Calculations with PBEsol in the unnamed code search 14 crystals of space group P4/nbm for a formation energy of -2.76 eV/atom, within 0.10 eV/atom, one candidate at a time. The table below collects the mean nearest-neighbour distance of every candidate, taken from earlier calculations.

```
candidate  mean nearest-neighbour distance (Å)
LaAl2BiO6                                2.013
SrAlGaSe4                                2.524
YTaO4                                    1.966
VSbO4                                    1.847
SrAlGaS4                                 2.385
YNbO4                                    1.959
GaInSe2                                  2.670
LaLuAl2O6                                1.973
LaScAl2O6                                1.951
ZrGeO4                                   1.860
ZrSiO4                                   1.757
CsErSe4                                  2.699
CsErS4                                   2.453
NiPdB                                    2.129
```

Earlier results indicate that, within crystals of space group P4/nbm, the formation energy is mostly higher where the mean nearest-neighbour distance is larger. This trend guides the selection.

The search starts with LaScAl2O6, whose formation energy comes out at -3.25 eV/atom. Since the value is too low, the search moves to LaAl2BiO6, whose mean nearest-neighbour distance is larger at 2.013 Å. Its result is -2.77 eV/atom. The search therefore ends with this crystal, after two runs.